Matching a wanted maximum atomic spin moment within crystals that contain manganese

Which of 8 crystals that contain manganese has a maximum atomic spin moment of 4.2 μB, within 0.1 μB? The maximum atomic spin moment is computed one candidate at a time with LDA (VWN) in FLEUR. Relaxation was done separately, with LDA. Here are the candidates with their density of states near the Fermi level, taken from earlier calculations:

| candidate | structure | DOS within 0.2 eV of the Fermi level (states/eV per atom) |
|---|---|---|
| Mn2NiAuO4 | Pmmm | 0.5 |
| TiMn2AuO4 | Pmmm | 0.2 |
| VMn2AuO4 | Pmmm | 0.5 |
| Mn2Co4SiSb | R-3m | 0.7 |
| Mn2Co4GeSb | R-3m | 0.6 |
| Mn2AuPd | Heusler | 0.7 |
| Mn2CoAuO4 | Pmmm | 0.4 |
| MnCdTe2 | P-3m1 | 0.7 |

Going by past results for crystals that contain manganese, those with a higher density of states near the Fermi level mostly show a smaller maximum atomic spin moment, and the candidate is chosen accordingly. First candidate Mn2Co4GeSb, result 3.0 μB. Too low. A lower density of states near the Fermi level should help, so the next candidate is TiMn2AuO4, with a density of states near the Fermi level of 0.2 states/eV per atom. It gives 4.2 μB. That is the one, so no further candidates need to be checked.